This entry records the search for the strain along [100] under uniaxial stress at which the transverse strain of MgZnO2 (Cm) reaches -0.3 %, within 0.1 %. Each run is a PBE calculation performed in GPAW. Calculations are available only at the following settings: -2, -1, +1 and +2 %.

The first run, at +2 %, gives -0.6 %.

So far the result is too low. It is known that a crystal that is stretched in one direction usually shrinks across it. The search therefore moves to +1 %, which yields -0.3 %. The deviation from the target is within the tolerance, and the search stops here.